Dependence of the formation energy of In4SbP3 (P-43m) on the share of In replaced by Ga

The question here is which share of In replaced by Ga gives In4SbP3 (P-43m) a formation energy of −0.248 eV/atom, within 0.008 eV/atom. It is answered by a series of PBEsol+D3(BJ)-ATM calculations in the unnamed code. Calculations are available only at the settings 0, 25, 50, 75 and 100 %.

Starting at 0 %, the calculation produces −0.077 eV/atom. First run: extreme setting, value too high. Only the settings on one side remain, so 50 % comes next. Result: −0.141 eV/atom. The last step went in the right direction but not far enough, so the next run is made further on, at 75 %. It gives −0.186 eV/atom. Since the previous step was in the right direction but too short, the search goes further, to 100 %, where the result is −0.244 eV/atom. This is close enough to the target of −0.248 eV/atom, and the search stops.